Among 9 crystals of space group P3m1 that contain nitrogen, one with a density of 7.4 g/cm³ is sought. The tolerance is 0.3 g/cm³. Calculations run one by one with VASP and PBE.

The candidates and their known mean atomic masses are listed below.

| candidate | mean atomic mass (u) |
|---|---|
| HfTi2CN2 | 52 |
| Sc3Al2BN6 | 24 |
| Al3B3PN5 | 18 |
| W3MoN4 | 88 |
| TaCrN2 | 65 |
| Al2In3BN6 | 41 |
| HfCrCN | 64 |
| HfTiTaN3 | 75 |
| Cu2BrN | 55 |

The choice of candidate follows a rule for crystals of space group P3m1 that contain nitrogen. In earlier results, a higher mean atomic mass mostly came with a higher density.

The calculation for Al3B3PN5 comes first. Its density is 3.2 g/cm³.

The result falls short. Next comes Al2In3BN6, with a higher mean atomic mass of 41 u. The calculation gives 5.4 g/cm³.

The linear estimate from the last two results is a mean atomic mass of roughly 62 u. HfCrCN, with 64 u, is the closest of those left, and its result is 10.3 g/cm³.

If the last two results are joined by a straight line, the target corresponds to a mean atomic mass of roughly 50 u. Among those not yet calculated, HfTi2CN2 (52 u) is nearest, and the result is 8.2 g/cm³.

No match was found. For the wanted crystal, the mean atomic mass should lie between 41 u and 52 u. This follows from the results so far and from the rule that guided the search. No candidate left untried falls between these values. The result nearest to this range was that of HfTi2CN2, at 8.2 g/cm³.